This workflow searches for the pressure that brings the minimum direct gap of AlAs (zinc blende) to 2.697 eV (tolerance 0.020 eV). Each run is an HSE06 calculation in PySCF. These calculations start from structures that had already been relaxed with PBE. Calculations can be carried out only at 0, 1, 2 and 4 GPa, so any answer is restricted to these settings.

Starting at 0 GPa gives a value of 2.568 eV. With the first run at the limit of the range giving too low a value, the remaining settings all lie on one side of it. Of these, 2 GPa is taken next. The result is 2.811 eV. A linear estimate from the last two results puts the target at roughly 1.1 GPa, so the next run is at 1 GPa. It gives 2.693 eV. The result is close enough to 2.697 eV, and the search stops here after three runs.